The pressure at which the band gap of Ga3AlN4 (Pm) reaches 3.01 eV, within 0.03 eV, is sought by calculations with PBEsol in Quantum ESPRESSO. The available settings are limited to 0, 5, 10, 15 and 20 GPa.

A first run is made at 10 GPa and gives 2.73 eV.
This is too low, and one run does not show which way to go, so a second run is made at 0 GPa. It gives 2.40 eV.
A straight line through the last two runs reaches the target at about 18.5 GPa. The nearest available setting, 20 GPa, gives 3.01 eV.
The result is close enough to 3.01 eV, so the search is ended. In total, three runs were made.